The aim is to identify which of 13 crystals of space group R3m has a volume per atom of 27.37 Å³ within 0.90 Å³. Candidates are calculated one after another with revTPSS in VASP 6.6.1.

The candidates are listed below together with their mean atomic mass, which is known beforehand.

| candidate | mean atomic mass (u) |
|---|---|
| CdPbSeS | 107.66 |
| HgPb4Te4Se | 161.88 |
| Al2O3 | 20.39 |
| BeGeAs2 | 57.87 |
| Ga2SbP | 73.05 |
| Zr2HfTiSe8 | 86.71 |
| GeTe | 100.11 |
| AlGa3InSb5 | 95.98 |
| ZrTaSiC | 78.07 |
| Al2SbP | 51.67 |
| SiC | 20.05 |
| CdPb4Te4Se | 153.06 |
| ZrGe2SnO6 | 45.12 |

The choice of candidates is guided by earlier results for crystals of space group R3m, in which a higher mean atomic mass mostly goes with a larger volume per atom.

As the first candidate, ZrGe2SnO6 is calculated, and its volume per atom comes out as 14.02 Å³.

This result is below the target, so a crystal with a higher mean atomic mass is taken next: GeTe, whose mean atomic mass is 100.11 u. It gives 26.78 Å³.

This crystal is therefore accepted as the one looked for, and the search is concluded.